Among 9 crystals of space group P3m1 that contain selenium, we look for a maximum zone-centre phonon frequency without LO shift of 163 cm⁻¹, within 6 cm⁻¹, and run rVV10 in the unnamed plane-wave code on one candidate at a time. For every candidate, we know the mean atomic mass in advance, as the table shows.

```
candidate    mean atomic mass (u)
GeSnSeS3                       61
HgPbSe2                       141
GeBi2Sb2Se7                   107
TiSeS                          53
ZrSeS                          67
TiSnSe2S2                      65
HfSeS                          97
Mo4Te7Se                      113
GePbSe3                       103
```

Earlier work on crystals of space group P3m1 that contain selenium shows the maximum zone-centre phonon frequency without LO shift mostly falling as the mean atomic mass rises, so candidates with a higher mean atomic mass are expected to have a lower maximum zone-centre phonon frequency without LO shift.

The first candidate is GeBi2Sb2Se7, and its maximum zone-centre phonon frequency without LO shift comes out as 187 cm⁻¹. Too high. The next candidate, Mo4Te7Se, has a higher mean atomic mass (113 u) and yields 293 cm⁻¹. Contrary to the rule of thumb, Mo4Te7Se takes the value further from the target. The mean atomic mass alone does not decide the outcome, and we continue. Since the value lies above the target, we choose a higher mean atomic mass and calculate HgPbSe2 (141 u), which gives 161 cm⁻¹. The search therefore ends with this crystal after three runs.